At which biaxial strain in the (10-10) plane does Zr5CuPb3 (P6_3/mcm) reach a mean nearest-neighbour distance of 2.8621 Å, within 0.0010 Å? We settle this with PET-MAD-S 1.6 calculations done in UPET. The available settings are -1, -0.5, 0, +0.5 and +1 %, and any answer must come from this list.

The search begins at 0 %, with a result of 2.8557 Å. Our current value was too low. Physics helps here: stretching a crystal usually moves its atoms apart. That fixes the side of the next setting, +0.5 %, and the run there gave 2.8587 Å.

Taking a straight line through the last two runs, we expect the target near +1.07 %. The run at +1 %, the nearest setting available, gives 2.8624 Å. The value is within the tolerance, and we stopped the search at this point, after three runs in total.

Here is the full list of runs described in this section, in the order in which they were carried out.

\begin{tabular}{lr}
\hline
strain (\%) & mean nearest-neighbour distance (Å) \\
\hline
0 & 2.8557 \\
0.5 & 2.8587 \\
1 & 2.8624 \\
\hline
\end{tabular}